The question for CoBiTe (P2/m) is this: at which strain along [100] under uniaxial stress does its volume per atom come to 22.936 Å³, within 0.010 Å³? Calculations with PBE in VASP will tell us. Here the choice is limited: a run can be performed at -1.2, 0, +1.2 and +2.4 %, and at no other setting.

We begin at 0 %, where the calculation yields 22.728 Å³. We know that stretching a crystal usually gives it more volume. With the current value too low, this points us toward +1.2 %, and the run there gives 22.826 Å³. The straight line through the two most recent runs crosses the target at about +2.5 %. Taking the closest available setting, +2.4 %, we find 22.929 Å³. Since this is within the tolerance of the target, the search ends at this point.